At which number of layers does the minimum direct gap of HfS2 (CdI2 type) reach 2.131 eV, within 0.010 eV? We answer this with MS2 calculations in GPAW. Structural relaxation was done beforehand, with PBE+D3(BJ). Only the settings 1, 2, 3 and 5 layers are available, so the search is limited to these values.

The first run, at 1 layer, gives 2.309 eV.

The value from the first run, made at the extreme setting, is too high. With only one direction left, we take 2 layers next. The result is 2.232 eV.

The last step went the right way but not far enough, so we go further, to 3 layers. It gives 2.136 eV.

This meets the target of 2.131 eV within the tolerance. The search is complete.